The aim is to find the biaxial strain in the (001) plane at which W2MoO9 (Cmmm) has a mean nearest-neighbour distance of 1.9335 Å, to within 0.0006 Å. Each run uses MACE-MPA-0 in MACE. Only the settings -1, -0.5, 0, +0.5 and +1 % can be computed.

A first calculation at 0 % yields 1.9280 Å. The value so far is too low. Since stretching a crystal usually moves its atoms apart, the next setting is +0.5 %. It gives 1.9316 Å.

Since the last change fell short of the target, the search goes further, to +1 %. It yields 1.9348 Å. No setting meets the tolerance. The target of 1.9335 Å lies between the results for +0.5 % and +1 %, which are neighbouring settings, but neither result is close enough. The closer is +1 %, with 1.9348 Å. A straight line between the two results reaches the target at about +0.80 %.

All runs are collected in the following table, in chronological order.

| strain (%) | mean nearest-neighbour distance (Å) |
|---|---|
| 0 | 1.9280 |
| 0.5 | 1.9316 |
| 1 | 1.9348 |